Finding the strain along a shortest lattice vector under uniaxial stress that gives HfSnS4 (single layer) a chosen minimum direct gap

For HfSnS4 (single layer), the minimum direct gap is to be brought to 0.67 eV within 0.01 eV by choosing the strain along a shortest lattice vector under uniaxial stress. Runs use PBEsol in GPAW. Runs are possible only at 0, +1.5, +3 and +4.5 %.

First run at 0 %: the result is 0.96 eV.

+1.5 % comes next and gives 0.93 eV. The opening run, made at the end of the range, came out too high, which left only one direction to search.

Still short of the target, so the search continues in the same direction to +3 %, giving 0.80 eV.

The last two runs, joined by a straight line, point to about +4.5 %. The run is made at +4.5 %, the nearest setting, and gives 0.67 eV.

This is close enough, and the search ends.